## Dependence of the volume per atom of Sr2TiRuO6 (P4/mmm) on biaxial strain in the (001) plane, with a search for a set value

The aim is to find the biaxial strain in the (001) plane that brings the volume per atom of Sr2TiRuO6 (P4/mmm) to 12.33 Å³ within 0.02 Å³, using PET-OMat-S calculations performed in UPET 0.3.1. The available runs are restricted to the settings 0, +0.8, +1.6 and +2.4 %.

Starting at +0.8 %, the calculation returns 12.47 Å³.

It is known that stretching a crystal usually gives it more volume. With the present value too high, the appropriate next setting is 0 %, and it gives 12.33 Å³. This meets the target within the tolerance, and the search is concluded.